Among 12 films that contain gallium, the aim was to find one with an ionisation energy of 4.5 eV, within 0.1 eV. Each candidate was calculated separately with PBE in CP2K 2026.2.

The table below lists the band gap of each candidate, taken from earlier calculations.

| candidate | crystal structure | film | band gap (eV) |
|---|---|---|---|
| AlGa4Sb5(100) | Imm2 | 8.8 Å | 0.6 |
| GaP(110) | zinc blende | 9.7 Å | 1.1 |
| GaInSb2(11-20) | P3m1 | 4.5 Å | 1.3 |
| AlGa2In3N6(10-10) | P31m | 15.2 Å | 0.7 |
| InGaZnO4(11-20) | R3m | 8.4 Å | 1.3 |
| LiGaTe2(11-20) | R3m | 11.0 Å | 0.6 |
| Al2GaAs2P(11-20) | P3m1 | 7.9 Å | 1.2 |
| Ga5BiSb4(11-20) | R3m | 4.4 Å | 0.9 |
| Ga5In3As2N10(11-20) | – | 8 Å, As at the surface | 1.2 |
| Ga2S3(010) | Cc | 6.6 Å | 1.9 |
| AlGa2P2N(010) | Cm | 7.3 Å | 1.7 |
| Ga3As2P(010) | Imm2 | 11.8 Å | 1.0 |

Earlier results for films that contain gallium showed that those with a larger band gap mostly had a higher ionisation energy, and this was used to guide the choice of candidates.

1. First, GaInSb2(11-20) was calculated, giving an ionisation energy of 5.0 eV.
2. To bring the value down, a candidate with a smaller band gap was needed. The choice was Ga5BiSb4(11-20), at 0.9 eV, and its result was 4.7 eV.
3. Since the result was above the target, I moved to a smaller band gap and took AlGa2In3N6(10-10) (0.7 eV). This gave 5.3 eV.
4. The result for AlGa2In3N6(10-10) moved away from the target, against the rule of thumb, which showed that the band gap was not all that mattered. The search continued. Since the result was above the target, I moved to a smaller band gap and took AlGa4Sb5(100) (0.6 eV). This gave 4.5 eV.

This identified the crystal that had been sought, so no more candidates were checked.